# Screening crystals of space group Cmmm for a chosen band gap

Aim: find which of 10 crystals of space group Cmmm reaches a band gap of 1.8 eV, give or take 0.1 eV. Method PBE, program PySCF, one crystal at a time. The geometries come from an earlier relaxation with PBEsol. Known mean atomic mass of each candidate:

```
candidate    mean atomic mass (u)
TaW                         182.4
Pb6Te4SeS                   155.4
NbW3                        161.1
TiSnO4                       38.4
WMoSi4                       65.4
Cs2Pb2BrCl5                  93.7
TaSbO4                       61.1
WMo                         139.9
ZnCdF4                       42.3
EuAg3Au2                    144.9
```

My choice follows earlier results for crystals of space group Cmmm, in which a higher mean atomic mass mostly came with a smaller band gap.

First candidate: TaW. Its band gap comes out as 0.0 eV. Too low, so next a crystal with a lower mean atomic mass: Cs2Pb2BrCl5, at 93.7 u. It gives 1.8 eV. It matches 1.8 eV within the tolerance, so this is the crystal I wanted.